Which of the crystals that contain tantalum has the wanted maximum zone-centre phonon frequency without LO shift

The task is to find, among 12 crystals that contain tantalum, one with a maximum zone-centre phonon frequency without LO shift of 632.32 cm⁻¹, to within 20.00 cm⁻¹. Each candidate is calculated separately with PET-MAD-S 1.6 in UPET 0.3.1.

Earlier calculations give the mean nearest-neighbour distance for every candidate, as listed below.

| candidate | mean nearest-neighbour distance (Å) |
|---|---|
| TaW (Cmmm) | 2.796 |
| TiTaAlRu (P4mm) | 2.693 |
| Ba2YTaF12 (C222) | 2.139 |
| Ti2TaWN2 (P4mm) | 2.172 |
| TaNbSb2O10 (Pm) | 1.926 |
| Ta3NbC4 (Pmmm) | 2.223 |
| BaLu2Ta (P-6m2) | 3.145 |
| TaNb3C4 (Pmm2) | 2.229 |
| TaWMoC2 (R3m) | 2.134 |
| TaNb3C4 (Cmmm) | 2.234 |
| Zr2TaNbSi4 (Pmmm) | 2.625 |
| K2TaNbO6 (P4/mmm) | 2.162 |

Earlier data on crystals that contain tantalum show a tendency that helps here. Those with a larger mean nearest-neighbour distance mostly have a lower maximum zone-centre phonon frequency without LO shift, and the next candidate is chosen accordingly.

We begin with TaNb3C4 (Cmmm). Its maximum zone-centre phonon frequency without LO shift comes out as 585.06 cm⁻¹.

The result falls short, and the next choice is K2TaNbO6, whose mean nearest-neighbour distance of 2.162 Å is smaller. It yields 730.08 cm⁻¹.

Since the result lies above the target, we turn to a crystal with a larger mean nearest-neighbour distance. This is TaNb3C4 (Pmm2), at 2.229 Å, and it gives 641.27 cm⁻¹.

With this result the search is complete, and this is the crystal that was looked for.